### Which of the crystals that contain bromine has the wanted minimum direct gap

Problem: which of the 10 crystals that contain bromine has a minimum direct gap of 3.88 eV, to within 0.08 eV? The minimum direct gap is calculated with LDA in Elk, one candidate at a time. Structural relaxation had been carried out beforehand with PBE. The candidates are listed below with their mean atomic mass, which is known beforehand.

\begin{tabular}{lrr}
\hline
candidate & structure & mean atomic mass (u) \\
\hline
TlBr & rock salt & 142.1 \\
Cs2BrCl & R-3m & 95.3 \\
Cs2IBr & R-3m & 118.2 \\
CuBr & zinc blende & 71.7 \\
Ba3CaBr8 & Pm-3m & 90.9 \\
KBr & rock salt & 59.5 \\
RbBr & rock salt & 82.7 \\
CsBr & rock salt & 106.4 \\
NaLiBrCl & R3m & 36.3 \\
Cs2IBr & P4/mmm & 118.2 \\
\hline
\end{tabular}

Among crystals that contain bromine, a higher mean atomic mass has mostly gone with a smaller minimum direct gap in earlier results, and we use this to choose. First, NaLiBrCl: 4.14 eV. Since the value exceeds the target, we choose a higher mean atomic mass: KBr (59.5 u), which gives 3.91 eV. This crystal therefore meets the requirement, which ends the search.